Using PBE+D3(BJ) in GPAW, we calculate the formation energy of 11 crystals of space group Pmn2_1 one by one until one reaches -0.49 eV/atom, within 0.02 eV/atom.

Earlier calculations give the mean nearest-neighbour distance for every candidate, as listed below.

```
candidate	mean nearest-neighbour distance (Å)
Al2SbAs	2.5051
MoTeSe	2.6024
VBiTe4	2.7507
Al2AsP	2.3845
NbBiTe4	2.8204
WMoTeSe3	2.5600
TiMoTe4	2.7258
TaBiTe4	2.8233
Bi2PICl2	2.7477
In2PBr	2.6606
CuSbCl2F2	2.1641
```

Earlier data on crystals of space group Pmn2_1 show a tendency that helps here. Those with a larger mean nearest-neighbour distance mostly also have a higher formation energy, and the next candidate is chosen accordingly.

1. The search starts with CuSbCl2F2, which gives -1.23 eV/atom.
2. The result falls short, and the next choice is In2PBr, whose mean nearest-neighbour distance of 2.6606 Å is larger. It yields -0.33 eV/atom.
3. A linear estimate from the last two results places the target near a mean nearest-neighbour distance of 2.5723 Å. The closest remaining candidate is WMoTeSe3, at 2.5600 Å. It gives -0.51 eV/atom.

This crystal is the one that was looked for, so the search ends here.